We sought the thickness of a film with (10-10) faces at which the work function of ZnCoTe2 (P-3m1) reached 4.25 eV to within 0.02 eV, using PBEsol calculations in SIESTA. Only the settings 3.6, 7.3, 10.9 and 14.5 Å were accessible to the calculations.

We started at 7.3 Å, which gave 4.60 eV. Too high, with no direction known from one run: the next run was at 3.6 Å and gave 4.26 eV. This was within the tolerance, and the search ended after two runs.